We seek, among 14 crystals of space group C2/m, a crystal whose Debye temperature is 138.20 K to within 20.00 K. Each candidate is calculated in turn using SevenNet-l3i5 in SevenNet.

For each candidate, the mean nearest-neighbour distance from earlier calculations is:

<table>
<tr><th>candidate</th><th>mean nearest-neighbour distance (Å)</th></tr>
<tr><td>Mg4ZrSiO8</td><td>1.922</td></tr>
<tr><td>Sc2CoMoO6</td><td>1.985</td></tr>
<tr><td>Zr2Ti3N5</td><td>2.139</td></tr>
<tr><td>AlGa6N7</td><td>2.091</td></tr>
<tr><td>GePb5Se2S4</td><td>2.931</td></tr>
<tr><td>Sn5SeS4</td><td>2.920</td></tr>
<tr><td>Co2NiCuSn4</td><td>2.553</td></tr>
<tr><td>YAl3O6</td><td>1.846</td></tr>
<tr><td>Na6ZnAlSn</td><td>2.971</td></tr>
<tr><td>CdPb5Se2S4</td><td>2.873</td></tr>
<tr><td>HfTa3O8</td><td>2.044</td></tr>
<tr><td>Sc5Al2As7</td><td>2.672</td></tr>
<tr><td>Al5In</td><td>2.847</td></tr>
<tr><td>Ca4TeCI2</td><td>2.794</td></tr>
</table>

Earlier results for crystals of space group C2/m show that those with a larger mean nearest-neighbour distance mostly have a lower Debye temperature. This guides the choice of the next candidate. The first run concerns GePb5Se2S4 and gives 207.14 K. The result exceeds the target. We therefore choose Na6ZnAlSn, whose mean nearest-neighbour distance is larger (2.971 Å), and obtain 137.76 K. The search therefore ends with this crystal.